Suppose we want the density of HfTiS4 (P2/m) to be 5.11 g/cm³, within 0.02 g/cm³. At which pressure does this happen? We find out through calculations with SevenNet-0+D3(BJ), run in SevenNet 0.13.0. Only 0, 1, 2 and 4 GPa are available as settings for the runs, and any answer must be chosen from among them.

Our first calculation, at 0 GPa, yields 4.99 g/cm³. With a value that is too low, we can use what physics tells us to pick the next setting. In this case pressure raises the density, which points toward 2 GPa, and that setting gives 5.21 g/cm³.

If we draw a straight line through the two most recent results, it meets the target near 1.1 GPa. We therefore run at 1 GPa, the closest available setting, and get 5.10 g/cm³. The result lies within the tolerance, which means the search is finished. Reaching 5.11 g/cm³ took three runs.